Calculations with MEAM in LAMMPS 22 Jul 2025 are made one candidate at a time, to find which of 12 films that contain platinum has a surface energy of 1.686 J/m², within 0.040 J/m².

Previous calculations supply the mean nearest-neighbour distance for all of the candidates, collected here.

| candidate | crystal structure | film | mean nearest-neighbour distance (Å) |
|---|---|---|---|
| Ni5Pt(100) | C2/m | 6.1 Å | 2.4836 |
| CuPt(10-10) | R-3m | 5.5 Å | 2.5301 |
| Ni2Pt(100) | Immm | 5.3 Å | 2.4676 |
| Fe3Pt(111) | Cu3Au type | 4.3 Å | 2.5330 |
| Cu6Pt(100) | C2/m | 4.3 Å | 2.4318 |
| TiPt(100) | Pmma | 13.7 Å | 2.7689 |
| FePt3(111) | Cu3Au type | 6.7 Å | 2.7066 |
| FePt(11-20) | R-3m | 4.0 Å | 2.5331 |
| Ni3Pt2(001) | C2/m | 12.4 Å | 2.5142 |
| Cu3Pt(010) | C2/m | 4.1 Å | 2.4573 |
| Cu2Pt(11-20) | P-3m1 | 4.0 Å | 2.4803 |
| PtMo(001) | Pmma | 4.9 Å | 2.7241 |

For films that contain platinum, earlier calculations suggest that the surface energy is mostly higher when the mean nearest-neighbour distance is larger. The choice of candidates follows that trend. First up is PtMo(001), with a result of 2.240 J/m². Since the value is above the target, FePt(11-20) follows, its mean nearest-neighbour distance of 2.5331 Å being smaller. It returns 2.557 J/m². With FePt(11-20), the value drifts away from the target despite the rule of thumb. So mean nearest-neighbour distance is only part of the picture, and the search carries on. Since the value is above the target, Cu6Pt(100) follows, its mean nearest-neighbour distance of 2.4318 Å being smaller. It returns 1.189 J/m². By a linear estimate from the last two results, the target lies near a mean nearest-neighbour distance of 2.4686 Å. The closest remaining candidate is Ni2Pt(100), at 2.4676 Å, which yields 2.153 J/m². Going by a straight line through the last two results, the target should sit at a mean nearest-neighbour distance of about 2.4503 Å. Next comes Cu3Pt(010) (2.4573 Å), giving 1.646 J/m². This is the crystal the search was looking for, found after five runs.